Among 10 films that contain molybdenum, I wanted one with a density of states near the Fermi level of 0.930 states/eV per atom, to within 0.020 states/eV per atom. The density of states near the Fermi level was calculated with PBE in VASP for one candidate at a time. The table below gives the mean nearest-neighbour distance of each candidate, taken from earlier calculations.

\begin{tabular}{lrrr}
\hline
candidate & crystal structure & film & mean nearest-neighbour distance (Å) \\
\hline
Ta5Mo2N7(11-20) & – & 10 Å, Mo at the surface & 2.16 \\
WMoN2(100) & Pnnm & 4.9 Å & 2.08 \\
ZrMoN2(11-20) & P-6m2 & 7.5 Å & 2.11 \\
HfMoN2(11-20) & P-6m2 & 9.0 Å & 2.11 \\
NbMo(100) & Cmmm & 6.5 Å & 2.65 \\
VMoN2(10-10) & P-3m1 & 7.3 Å & 2.03 \\
WMoSi2As2(100) & – & 8 Å, As at the surface & 2.63 \\
Mo3P2C(11-20) & – & 10 Å, C at the surface & 2.28 \\
TiMoP2(010) & Imm2 & 8.3 Å & 2.42 \\
TiMoN(100) & I-4m2 & 8.5 Å & 2.05 \\
\hline
\end{tabular}

Earlier results for films that contain molybdenum show that those with a larger mean nearest-neighbour distance mostly have a higher density of states near the Fermi level. I used this to guide the choice.

The search starts at HfMoN2(11-20), whose density of states near the Fermi level is 0.629 states/eV per atom.

To bring the value up I chose TiMoP2(010), with a larger mean nearest-neighbour distance (2.42 Å). It gives 0.680 states/eV per atom.

Below the target, so I went to a larger mean nearest-neighbour distance. WMoSi2As2(100) (2.63 Å) gives 0.743 states/eV per atom.

Since the result is below the target, I picked NbMo(100), with a larger mean nearest-neighbour distance of 2.65 Å. Its result is 1.925 states/eV per atom.

After four runs, the search ends without a match. Going by the results so far and the rule I used to pick candidates, the crystal I am after should have a mean nearest-neighbour distance between 2.63 Å and 2.65 Å, but none of the untried candidates falls in that range. The closest I got was WMoSi2As2(100), at 0.743 states/eV per atom.